Which of the crystals of space group P3m1 has the wanted elastic constant C33

Problem: find a crystal among 9 crystals of space group P3m1 with an elastic constant C33 of 85 GPa, within 10 GPa. Method: calculate the elastic constant C33 with PET-OMAD-S in UPET, candidate by candidate.

The table below lists the volume per atom of every candidate, taken from earlier calculations.

| candidate | volume per atom (Å³) |
|---|---|
| SrGaGeH | 18.55 |
| Ta2V2CN | 11.94 |
| BaSrHgSb2 | 34.31 |
| HfMoCO | 11.14 |
| Al3Ga3Sb2As4 | 24.76 |
| CaGeBH | 12.87 |
| AlGa3In2N6 | 12.57 |
| GaAlAs2 | 22.83 |
| AlIn3Sb4 | 33.13 |

The choice is guided by earlier results for crystals of space group P3m1, in which a larger volume per atom mostly comes with a lower elastic constant C33.

The first candidate is AlGa3In2N6, with an elastic constant C33 of 323 GPa. The result is above the target. We therefore turn to a crystal with a larger volume per atom, namely Al3Ga3Sb2As4 (24.76 Å³), and obtain 119 GPa. To bring the value down, we pick a crystal whose volume per atom is larger: AlIn3Sb4, at 33.13 Å³. The result is 87 GPa. This crystal meets the target of 85 GPa within the tolerance, so it is the one we wanted.